The task is to find which of 11 crystals that contain scandium has a band gap of 3.6 eV, within 0.1 eV. The band gap is calculated for one candidate at a time with PBE in CP2K 2026.2. Values of mean nearest-neighbour distance for each candidate, from earlier calculations, are listed below.

| candidate | structure | mean nearest-neighbour distance (Å) |
|---|---|---|
| Sc2CO | R3m | 2.0998 |
| ScBSe3 | I-4m2 | 2.3302 |
| ScTaO4 | C2/m | 1.9372 |
| ScPd | CsCl type | 2.8693 |
| Sc2AlN3 | Immm | 2.1399 |
| ScTaSn2O6 | P4/mmm | 2.1448 |
| ScAuO3 | C2/c | 2.0372 |
| ScS | rock salt | 2.6018 |
| Ca2ScNbO6 | Pmm2 | 2.0247 |
| Sc2ZrAs2SeS | Pmmm | 2.6626 |
| Sc2InN3 | Immm | 2.2450 |

For crystals that contain scandium, earlier results indicate that a larger mean nearest-neighbour distance mostly goes with a smaller band gap. The next candidate is chosen on this basis.

The search starts with Sc2ZrAs2SeS, which gives 0.0 eV.

The result falls short of the target. The next candidate has a smaller mean nearest-neighbour distance: ScTaO4 (1.9372 Å), which gives 3.6 eV.

With this result the target of 3.6 eV is met. This is the crystal sought.